## Locating the biaxial strain in the (0001) plane at which NiSe2 (CdI2 type) reached the desired mean nearest-neighbour distance

We sought the biaxial strain in the (0001) plane at which NiSe2 (CdI2 type) had a mean nearest-neighbour distance of 2.440 Å, within 0.003 Å, and answered the question with rVV10 in the unnamed code. No settings other than -2.4, -1.2, 0, +1.2 and +2.4 % could be used for the runs.

The first run, at 0 %, gave 2.434 Å.
The value obtained so far was too low. Since stretching a crystal usually moves its atoms apart, the next run used +1.2 %, which gave 2.447 Å.
Although the target of 2.440 Å lay between the results of the adjacent settings 0 % and +1.2 %, neither result fell within the tolerance. 0 % came closest, giving 2.434 Å. Interpolating linearly between the two results, the target would have been reached at about +0.6 %.